At which biaxial strain in the (100) plane does the strain normal to the plane of Sr2SnO4 (I4/mmm) come to 1.13 %, within 0.20 %? We find out with rigid-ion Morse in LAMMPS. The runs exist for -2.4, -1.2, +1.2 and +2.4 %, and for no other settings.

The first run, at +2.4 %, gives -1.19 %. Our current result is too low. Because a crystal that is stretched in a plane usually gets thinner across it, we choose -1.2 % next. That run gives 0.70 %. A straight line through the last two runs reaches the target at about -2.0 %. The nearest available setting is -2.4 %. It gives 1.47 %. The target of 1.13 % sits between the results of -2.4 % and -1.2 %, two adjacent settings. Neither is close enough. So the search stops here. The nearer one is -2.4 %, which gives 1.47 %. A straight line between them meets the target at about -1.9 %.